### Searching crystals that contain arsenic for a target minimum direct gap

Using r2SCAN in GPAW, we calculate the minimum direct gap of 9 crystals that contain arsenic one after the other until one of them comes within 0.060 eV of 1.702 eV. We took the structures as relaxed with PBEsol and did not relax them again. We start from the known mean atomic mass of each candidate, listed here.

| candidate | mean atomic mass (u) |
|---|---|
| Al2Ga3AsP4 (Cm) | 46.20 |
| MgTiAs2S6 (R3) | 41.44 |
| Ga4As3P (Pc) | 66.83 |
| AlGa3As2P2 (P3m1) | 55.99 |
| Ga2InAs2P (P3m1) | 72.51 |
| K2TaAsO6 (Fm-3m) | 43.01 |
| Al4SbAs3 (Amm2) | 56.81 |
| AlGa2As2P (I-4m2) | 57.87 |
| Ga3In2As5 (C2) | 81.34 |

In crystals that contain arsenic, as earlier results show, the minimum direct gap mostly decreases as the mean atomic mass becomes higher. This served as our guide in the search.

Our first candidate, Ga2InAs2P, gives a minimum direct gap of 0.512 eV. Since the value is too low, the next choice is Al2Ga3AsP4, with a lower mean atomic mass of 46.20 u. Its result is 2.181 eV. A linear estimate from the last two results gives a mean atomic mass of about 53.75 u. The closest remaining candidate is AlGa3As2P2, at 55.99 u. It gives 1.354 eV. It is worth recording how this search ended. The runs completed so far, read alongside the search rule, indicate that the crystal we are looking for should have a mean atomic mass between 46.20 u and 55.99 u. None of the remaining candidates lies in that window, so the search closes without a result. Of the crystals computed, AlGa3As2P2 came closest, with 1.354 eV.